The aim is to find, among 10 crystals that contain calcium, one with a minimum direct gap of 1.337 eV to within 0.070 eV. Candidates are calculated one after another using PBE in GPAW. The geometries come from an earlier relaxation with r2SCAN.

The mean atomic mass is already known for every candidate and is listed below.

| candidate | structure | mean atomic mass (u) |
|---|---|---|
| CaC2 | C2/c | 21 |
| SrCa2Ti3O9 | Amm2 | 30 |
| Ca2TiSnO6 | P4/mmm | 34 |
| CaCN2 | R-3m | 20 |
| SrCaTi2O6 | P4mm | 32 |
| Ca4CCl4 | I4/mmm | 35 |
| CaTiO3 | cubic perovskite | 27 |
| SrCaTi2O6 | Amm2 | 32 |
| CaCd2As2 | P-3m1 | 83 |
| CaBe2As2 | P-3m1 | 42 |

Previous results show a trend within crystals that contain calcium: a higher mean atomic mass mostly goes with a smaller minimum direct gap. The search uses this to choose.

First in line is SrCaTi2O6 (Amm2). Its calculated minimum direct gap is 2.475 eV. Because the last result is too high, CaBe2As2 is chosen next for its higher mean atomic mass, 42 u. It yields 1.344 eV. With this value inside the tolerance, the search is complete after two runs.